Biaxial strain in the (001) plane needed to reach a target density in Cd4Pt3 (C2/m)

For Cd4Pt3 (C2/m), the question is which biaxial strain in the (001) plane gives a density of 11.77 g/cm³, within 0.01 g/cm³. Calculations with PET-OMat-S, run in UPET 0.3.1, are used to answer it. Keep in mind that runs exist only for -1.5, -1, -0.5 and 0 %, so the answer must be one of these settings.

A first calculation at -1 % yields 11.80 g/cm³.

The value so far is too high. Since stretching a crystal usually lowers its density, the next setting to try is 0 %, which gives 11.70 g/cm³.

From the last two runs, a linear estimate places the target at roughly -0.70 %. The next run is at -0.5 %, the closest available setting, and yields 11.75 g/cm³.

No available setting meets the target. Of the neighbouring settings -1 % and -0.5 %, whose results bracket 11.77 g/cm³, neither is close enough, and -0.5 % comes nearest with 11.75 g/cm³. Linear interpolation between them puts the target at about -0.70 %.